We want to find the strain along [11-20] under uniaxial stress at which the volume per atom of TiN (P6_3/mmc) reaches 9.76 Å³, within 0.01 Å³. We answer this with calculations using GFN1-xTB in tblite. Only the following settings are possible for the runs: -2, -1, 0, +1 and +2 %.

The first run is at 0 %. It gives 9.82 Å³. It is known that stretching a crystal usually gives it more volume. The current value is too high, so the next setting was -1 %. This run gave 9.76 Å³. This meets the target. The setting is -1 %, and the value is 9.76 Å³. The search took two runs.